## Picking a candidate from crystals that contain boron by density

We are looking among 12 crystals that contain boron for one with a density of 6.4 g/cm³, give or take 0.2 g/cm³. Candidates are calculated one by one with PBE in VASP.

The mean atomic mass of each candidate is already known and is listed below.

| candidate | structure | mean atomic mass (u) |
|---|---|---|
| B3Bi | Cu3Au type | 60 |
| Li2B2C | I4/mmm | 10 |
| SiB | Pmmn | 19 |
| Mg2PtB6 | R-3m | 34 |
| Pd4B | P6/mmm | 87 |
| Nb2B | antifluorite | 66 |
| Al3BP4 | P-4m2 | 27 |
| B6N | P-31m | 11 |
| Ga3BO3 | Pm-3m | 38 |
| Zr2B | P4/nmm | 64 |
| B3As4 | P6/mmm | 47 |
| BSe2 | cubic Laves | 56 |

Earlier work on crystals that contain boron gives a useful rule of thumb: higher mean atomic mass, mostly higher density. That is what steers the next pick.

1. First up is Ga3BO3, with a density of 5.8 g/cm³.
2. Too low. Next is B3As4, whose mean atomic mass is higher at 47 u, and it gives 3.2 g/cm³.
3. That went the wrong way. B3As4 does not follow the rule of thumb, which tells us mean atomic mass is not all that counts. On with the search. Since the value is too low, we try Pd4B, which has a higher mean atomic mass of 87 u. Result: 8.4 g/cm³.
4. A linear estimate from the last two points lands at about 72 u for mean atomic mass. The closest remaining candidate is Nb2B (66 u), which gives 7.3 g/cm³.
5. Linear estimate from the last two results: a mean atomic mass of about 49 u. Among the candidates left, BSe2 is closest (56 u) and gives 4.3 g/cm³.
6. A straight line through the last two results puts the target at a mean atomic mass of about 63 u. Of the crystals left, Zr2B comes nearest, at 64 u, and it gives 6.4 g/cm³.

This crystal fits the requirement, which wraps up the search after six runs.